## Tuning the volume per atom of C (diamond) through the biaxial strain in the (110) plane

At what biaxial strain in the (110) plane does the volume per atom of C (diamond) reach 5.315 Å³, within 0.030 Å³? Calculations with PBEsol in VASP answer the question. Runs were possible at a fixed set of values, namely -3, -1.5, 0, +1.5 and +3 %.

The first run, at 0 %, gives 5.624 Å³. The value stands too high at this point. Because stretching a crystal usually gives it more volume, the right move is clear. The search goes to −1.5 %. There it finds 5.470 Å³. Following a straight line through the last two points leads to about −3.0 %. The nearest setting on offer is −3 %, and it yields 5.320 Å³. That counts as a match for 5.315 Å³. The search stops after three runs.